## Finding the share of Sb replaced by P that gives GaIn3Sb4 (Amm2) the wanted volume per atom

For GaIn3Sb4 (Amm2), I'm looking for the share of Sb replaced by P that gives a volume per atom of 30.7 Å³ ± 0.5 Å³, using PBEsol in VASP 6.6.1. For this check, the available settings are 0, 25, 50, 75 and 100 %, so the answer has to come from one of those.

At 0 % the result is 33.1 Å³. First run: an extreme setting, and the value is too high. There is nothing further out in that direction, so the search moves the other way. 25 % gives 30.7 Å³. This one is inside the tolerance, and the search ends with two runs.